The question was at which biaxial strain in the (001) plane the band gap of Zr2HfTiO8 (Pm) would come to 3.47 eV, with a tolerance of 0.03 eV. Calculations with PBEsol in GPAW were used to answer it. Runs were limited to -3, -1.5, 0, +1.5 and +3 %, and the answer was sought among these settings only.

Starting at 0 %, the calculation returned 3.35 eV. Because the value was too low and one run could not tell the direction, the next run was placed at +3 %. It gave 3.17 eV. The last two runs, joined by a straight line, pointed to about −2.0 %. The next run was therefore made at −1.5 %, the nearest available setting, and gave 3.45 eV. This was close enough to the target, and we stopped the search at that point.